**Target lattice parameter a of MgCdTe2 (R3m): scan over share of Cd replaced by Zn**

We searched for the share of Cd replaced by Zn that brought the lattice parameter a of MgCdTe2 (R3m) to 7.619 Å, within 0.020 Å, using PBEsol calculations in Quantum ESPRESSO 7.5. Calculations were possible only at 0, 33.3, 66.7 and 100 %, so the search was restricted to these settings.

Starting at 0 %, the calculation returned 7.933 Å. The first result, obtained at the end of the available range, was too high. Only one direction was left to search, and 66.7 % was tried next. It gave 7.727 Å. Going further in the same direction, we ran the calculation at 100 % and obtained 7.625 Å. This met the requirement, and no further runs were made.